# Locating the pressure at which TaSbO5 (I4mm) attains a given lattice parameter a

The aim was to find the pressure for which TaSbO5 (I4mm) has a lattice parameter a of 5.2755 Å, to a tolerance of 0.0030 Å. Calculations were carried out with PBEsol in GPAW. Runs are available at 0, 2.5, 5 and 7.5 GPa and at no other settings.

The search started at 0 GPa, where the value obtained was 5.2833 Å.

The current result was too high, and given that pressure usually shortens the lattice parameters, the appropriate next setting was 2.5 GPa. This run returned 5.2702 Å.

No setting met the tolerance. The target of 5.2755 Å lies between the results for 0 GPa and 2.5 GPa, which are neighbouring settings, but neither result is close enough. The nearer of the two is 2.5 GPa, with 5.2702 Å, and linear interpolation between them places the target at about 1.5 GPa.